I look for the biaxial strain in the (0001) plane at which the strain normal to the plane of Ti2TaWN4 (P3m1) comes to −0.883 %, within 0.100 %, using PBEsol in VASP. My calculations cover -3, -1.5, +1.5 and +3 % and nothing else.

My first run is at −1.5 % and yields 0.539 %.

Because a crystal that is stretched in a plane usually gets thinner across it and the current value is too high, the next setting to try is +3 %. It gives −0.948 %. This is within the tolerance, so I stopped after two runs.